Which strain along [001] under uniaxial stress brings the density of Sc3InN4 (C2/m) to 5.308 g/cm³, within 0.005 g/cm³, can be answered with PET-OMat-S calculations in UPET, and that is what was done here. Runs are only possible at -1.5, -0.75, 0, +0.75 and +1.5 %, so the answer has to come from one of those settings.

The first run, at 0 %, gives 5.334 g/cm³. At this point the result is too high. We know that stretching a crystal usually lowers its density, so the search moves to +0.75 %, and that run gives 5.310 g/cm³. That meets the target within the tolerance, so we can stop here.